Goal: find the biaxial strain in the (100) plane at which TaNbCN (P4/mmm) has a volume per atom of 11.918 Å³, within 0.030 Å³. We use BLYP calculations in VASP. Values are available at -2.4, -1.2, 0, +1.2 and +2.4 %. Other settings have no entries.

Run 1 is at 0 %. The result is 11.542 Å³. So far the result is too low. We know that stretching a crystal usually gives it more volume. This points to +2.4 %, which gives 11.904 Å³. The target is met within the tolerance. The search ends after two runs.